# Finding the strain along [11-20] under uniaxial stress that gives WS2 (R3m) a chosen transverse strain

For WS2 (R3m), the question is at which strain along [11-20] under uniaxial stress the transverse strain reaches -0.161 %, within 0.040 %. Calculations with optB88-vdW in CP2K answer it one run at a time. Only the following settings can be computed: -1.6, -0.8, +0.8 and +1.6 %.

At -1.6 %, the starting point, the result is 0.367 %.

With the current result too high, physics offers a clear hint: a crystal that is stretched in one direction usually shrinks across it. Following that hint, the search moves to +0.8 %, which gives -0.178 %.

With this, the target of -0.161 % is met within the tolerance, and no further runs are needed.

Interpolated between the runs, the point of exactly -0.161 % lies near +0.725 %.